Strain along [010] under uniaxial stress and the density of PtIrSi2 (Pmn2_1)

At which strain along [010] under uniaxial stress does the density of PtIrSi2 (Pmn2_1) reach 12.42 g/cm³, within 0.01 g/cm³? Calculations with PET-OMat-S in UPET 0.3.1 answer this. The available settings are -2.25, -1.5, -0.75 and 0 %. No others can be used.

The first run, at 0 %, gives 12.37 g/cm³.

The current result is too low. Because stretching a crystal usually lowers its density, the search turned to -1.5 %, which gave 12.47 g/cm³.

A straight line through the last two runs reaches the target at about -0.75 %. The nearest available setting is -0.75 %. It gives 12.42 g/cm³.

This meets the target of 12.42 g/cm³ within the tolerance. The search ends after three runs.